**Comparing crystals of space group R-3m against a target density**

The aim is to find, among 9 crystals of space group R-3m, a crystal with a density of 2.0 g/cm³ within 0.5 g/cm³. Candidates are calculated one after another with PBEsol in ABINIT.

The known values of the mean atomic mass for all candidates are as follows.

| candidate | mean atomic mass (u) |
|---|---|
| PtIr | 194 |
| TaCuN2 | 68 |
| Bi | 209 |
| MgO2 | 19 |
| Ti2C | 36 |
| MoS2 | 53 |
| C | 12 |
| SnO2 | 50 |
| CuPt | 129 |

Among crystals of space group R-3m, a higher mean atomic mass mostly goes with a higher density, according to earlier results. The search uses this to choose the next candidate. We start with TaCuN2, which gives 9.3 g/cm³. This is too high, so a crystal with a lower mean atomic mass is tried next: C, whose mean atomic mass is 12 u. It gives 2.0 g/cm³. This crystal meets the target within the tolerance, which ends the search after two runs.